Search over biaxial strain in the (001) plane for HfTiCN (P4/mmm). Goal: volume per atom = 11.102 Å³ within 0.030 Å³. Runs: PBE, SIESTA. Runs are available only at -1, 0, +1 and +2 %.

The first calculation, at 0 %, gives 11.258 Å³.

Value so far is too high. Since stretching a crystal usually gives it more volume, the next setting is −1 %, which gives 11.081 Å³.

That meets the tolerance. No further runs needed.